**Search for a target band gap among crystals of four elements**

Calculations with r2SCAN in VASP are used to find, among 11 crystals of four elements, one whose band gap equals 1.63 eV within 0.08 eV. One candidate is calculated at a time. The crystal structures were relaxed beforehand with PBEsol.

The following table gives the known mean atomic mass for all candidates.

```
candidate   structure  mean atomic mass (u)
LiCr4BiO8       I-4m2                 39.42
Tl2BiSbS4        C2/m                108.47
TiSi2SnO8        P3m1                 29.23
LiLaTa2O6      P4/mmm                 60.37
AlFeBi2O6        Amm2                 59.68
ScCuW2O8           P2                 50.35
K2Na2Br2O      I4/mmm                 42.85
Al2Ga2Sb3P         Pm                 73.71
ZrHfTi2S8        P422                 51.83
CuH2SO5           P-1                 19.74
HfVAl2Sb2        F222                 87.82
```

Among crystals of four elements, a higher mean atomic mass has mostly gone with a smaller band gap in earlier results, and the search uses this as a guide.

The first calculation, for Al2Ga2Sb3P, yields 0.00 eV. This result is too low. A crystal with a lower mean atomic mass is therefore next. This is LiCr4BiO8, with a mean atomic mass of 39.42 u. It gives 2.00 eV. The straight line through the two most recent results reaches the target at a mean atomic mass of about 45.76 u. K2Na2Br2O, whose mean atomic mass of 42.85 u is nearest, yields 1.60 eV. As the result falls within the tolerance, this crystal is the one the search was for.